For SiGe (zinc blende), the thickness of a hydrogen-capped film with (110) faces is sought at which the electron affinity comes to 3.34 eV, with a tolerance of 0.03 eV. Each run is a PBE calculation in VASP. Calculations are available only at 3.9, 5.9, 7.8 and 9.8 Å.

A first calculation at 5.9 Å yields 3.20 eV. A value below the target after one run leaves the direction open, so the next run is placed at 9.8 Å. The result is 3.43 eV.

Because the target lies between the values at 5.9 Å and 9.8 Å, the search continues at 7.8 Å, where the result is 3.34 eV. The value falls within the tolerance, which ends the search after three runs.